Finding the shear strain between [010] and [001] that gives TiSi (Pnma) a target mean nearest-neighbour distance

Here we search for the shear strain between [010] and [001] that brings the mean nearest-neighbour distance of TiSi (Pnma) to 2.4499 Å within 0.0010 Å, using r2SCAN+D3(BJ)-ATM in the unnamed code. Our choice is restricted to 0, +1.5, +3 and +4.5 %, because these are the only settings at which a run can be done.

The first run, at 0 %, gives 2.4670 Å. The first run used a setting at one end of the range, and its value came out too high. That leaves only settings on one side, so the next run uses +1.5 %, which gives 2.4607 Å. A straight line through the last two runs reaches the target at about +4.1 %. The nearest setting available is +4.5 %, and it gives 2.4387 Å. A linear estimate from the last two runs puts the target near +3.0 %. We run at +3 %, the closest available setting, and get 2.4498 Å. With this, we are within the tolerance of the target, and no further runs are needed.